For 15 crystals of space group P4/m I look for a minimum direct gap of 2.076 eV, allowing 0.200 eV. The minimum direct gap is calculated in GPAW 26.7.0 with HSE06@PBE, one candidate after another. The structures used here had been relaxed beforehand with PBE, not with the method of the calculations themselves.

For every candidate I already have the mean atomic mass, as the following table shows.

```
candidate  mean atomic mass (u)
Sr2ZrHfO6                 54.09
KNa2SbI6                  96.82
Li2SnPbI6                110.12
Li2TaNbO6                 38.37
Sr2HfSnO6                 56.84
Cs2CdSnI6                125.83
Li2TaSbO6                 41.26
Cs2GeSnI6                121.86
Na2TaNbO6                 41.58
Cs2SnPbI6                135.31
MoTe3O12                  41.92
Na2SnPbI6                113.33
Sr2ZrSnO6                 48.12
Li2TaPO6                  32.18
Sr2HfPbO6                 65.69
```

Earlier results for crystals of space group P4/m show that those with a higher mean atomic mass mostly have a smaller minimum direct gap, and I use this to guide the choice.

Beginning with Sr2ZrHfO6, I get 5.504 eV. Since the result lies above the target, I choose a candidate with a higher mean atomic mass. It is Cs2CdSnI6 (125.83 u), and the result is 2.070 eV. The search is complete after two runs, since this is the crystal sought.